A target mean nearest-neighbour distance of 2.0571 Å for Ru2Bi2O7 (Fd-3m), within 0.0007 Å, is approached by varying the biaxial strain in the (110) plane, with each run computed using MACE-MPA-0+D3(BJ) in MACE. The accessible settings were limited to -1.5, -1, -0.5 and 0 %, and no intermediate values were considered.

A value of 2.0709 Å results from the initial calculation at 0 %. Because stretching a crystal usually moves its atoms apart and the current value was too high, -0.5 % was chosen for the next run, giving 2.0663 Å. From a straight line through the two most recent results, the target is expected at about -1.50 %. At -1.5 %, the nearest available setting, 2.0575 Å is obtained. The result falls within the tolerance, and the search was terminated at this point.